### Looking through crystals of space group Fd-3m for a given mean nearest-neighbour distance

Which of these 15 crystals of space group Fd-3m has a mean nearest-neighbour distance of 1.819 Å, within 0.040 Å? The mean nearest-neighbour distance is calculated for one candidate at a time with PBEsol in VASP 6.6.1. For guidance, here is the known mean atomic mass of each candidate.

\begin{tabular}{lr}
\hline
candidate & mean atomic mass (u) \\
\hline
Lu2Hf2O7 & 74 \\
Lu2Zr2O7 & 59 \\
La2Si2O7 & 41 \\
Lu2Ti2O7 & 51 \\
CsRe2O6 & 67 \\
CsAlSe2 & 79 \\
FeRu & 78 \\
LiIn & 61 \\
Y2Mo2O7 & 44 \\
V2Si2O7 & 25 \\
Os2Bi2O7 & 83 \\
CsTe2O6 & 54 \\
Co3O4 & 34 \\
AuPd & 152 \\
Si3Sb4 & 82 \\
\hline
\end{tabular}

Among crystals of space group Fd-3m, a higher mean atomic mass has mostly gone with a larger mean nearest-neighbour distance in earlier results. That guides the choice here.

Candidate one is Lu2Ti2O7, which gives 1.999 Å. That is too high, so next is a crystal with a lower mean atomic mass. This is Co3O4, at 34 u, and it gives 1.899 Å. The result is too high. We move to V2Si2O7, whose mean atomic mass is lower at 25 u, and get 1.820 Å. This is the crystal we were looking for, so the search stops here.